We searched 13 crystals that contain selenium for a crystal whose minimum direct gap equals 0.54 eV to within 0.03 eV, calculating one candidate at a time with LDA (VWN) in FLEUR MaX-R8.1. The geometries used here were taken from earlier relaxations with r2SCAN+rVV10.

Known values of the mean atomic mass for all candidates were as follows.

| candidate | mean atomic mass (u) |
|---|---|
| Ge3Te2Se (P3m1) | 92.0 |
| CdPbSeS (R3m) | 107.7 |
| Pb3Te2Se (P-3m1) | 159.3 |
| Ge4Se3S (Pm) | 69.9 |
| GeBi2Se4 (R3m) | 115.2 |
| SnPbSeS (Amm2) | 109.2 |
| W2TeSe3 (P3m1) | 122.0 |
| GeSnTeSe (Pm) | 99.5 |
| Ge3SnTeSe3 (Pm) | 87.6 |
| PbSe (rock salt) | 143.1 |
| Pb2SeS (P4/nmm) | 131.4 |
| SnSe2 (CdI2 type) | 92.2 |
| Pb2TeSe (Pmn2_1) | 155.2 |

For crystals that contain selenium, previous results indicated that a higher mean atomic mass was mostly accompanied by a smaller minimum direct gap. This trend was used to choose the next candidate. Starting with GeSnTeSe, we obtained 0.61 eV. Since the value exceeded the target, the next candidate had a higher mean atomic mass. This was CdPbSeS (107.7 u), which gave 1.16 eV. Contrary to the expected trend, CdPbSeS gave a value further from the target, which showed that the mean atomic mass was not the sole factor. The search was continued. The next candidate, Pb3Te2Se, was chosen for its higher mean atomic mass of 159.3 u, because the previous value was too high. It gave 0.54 eV. This matched the target of 0.54 eV within the tolerance, so this crystal was the one being looked for.